### Worked example: the strain along [001] under uniaxial stress at which TiAlIrRu (P4mm) reaches a given maximum zone-centre phonon frequency without LO shift

Here the strain along [001] under uniaxial stress is varied until the maximum zone-centre phonon frequency without LO shift of TiAlIrRu (P4mm) lies within 2.0 cm⁻¹ of 382.5 cm⁻¹. Every run uses PBE and the program VASP. The settings at which a run can be made are -1.5, 0, +1.5 and +3 %, and none besides.

Starting at +1.5 %, the result is 392.2 cm⁻¹. This is too high, and a single run cannot tell us which way to go, so a second run is made at -1.5 %. It gives 414.6 cm⁻¹. A straight line through the last two runs reaches the target at about +2.8 %. The nearest available setting is +3 %, which gives 381.3 cm⁻¹. The value is now close enough to 382.5 cm⁻¹, and no further runs are needed.

All of the calculations discussed so far are summarised below, in the order in which they were made.

| strain (%) | max. phonon at Γ, no LO shift (cm⁻¹) |
|---|---|
| 1.5 | 392.2 |
| -1.5 | 414.6 |
| 3 | 381.3 |